We look for the share of O replaced by S at which BaO (NiAs type) has a volume per atom of 23.598 Å³. A deviation of up to 0.600 Å³ is accepted. Each run is an HSE06 calculation with VASP. Runs are only possible at 0, 25, 50, 87.5 and 100 %.

Run 1 is at 100 % and gives 32.317 Å³. The opening run used one end of the settings. Its value is above what we want. Only the settings on one side can help now. With 87.5 %, the result is 30.837 Å³. The last two runs suggest, by a straight line, a setting of about 26 %. The closest we can use is 25 %. It gives 23.790 Å³. The result falls within the tolerance. The search is done, with three runs in total.

All runs from this page are collected here. They appear in the order they were made.

| share replaced (%) | volume per atom (Å³) |
|---|---|
| 100 | 32.317 |
| 87.5 | 30.837 |
| 25 | 23.790 |